## Crystals of space group P4/nmm with a prescribed mean nearest-neighbour distance

Which of 11 crystals of space group P4/nmm reaches a mean nearest-neighbour distance of 2.85 Å, within 0.02 Å? Each candidate is calculated in turn with PBEsol in VASP. The candidates and their known mean atomic mass are these:

```
candidate  mean atomic mass (u)
InAuSn                    143.5
NaFeAs                     51.3
Mn2Sb                      77.2
LaCuSO                     62.6
KCdAs                      75.5
SrMnIn2                    93.0
AgAu                      152.4
In2SbAs                   106.6
LaMgBN                     47.0
NbSiBi                    110.0
MnFe                       55.4
```

In crystals of space group P4/nmm, as earlier results show, the mean nearest-neighbour distance mostly rises with the mean atomic mass, being larger where the mean atomic mass is higher, and the choice follows this.

The calculation for MnFe, taken first, yields 2.38 Å.

Since the result is too low, NbSiBi is taken next, with its higher mean atomic mass of 110.0 u. It gives 2.73 Å.

This result is too low, so a crystal with a higher mean atomic mass is taken next: InAuSn, with a mean atomic mass of 143.5 u. It gives 2.86 Å.

This is the crystal in question, and no further candidates need be examined.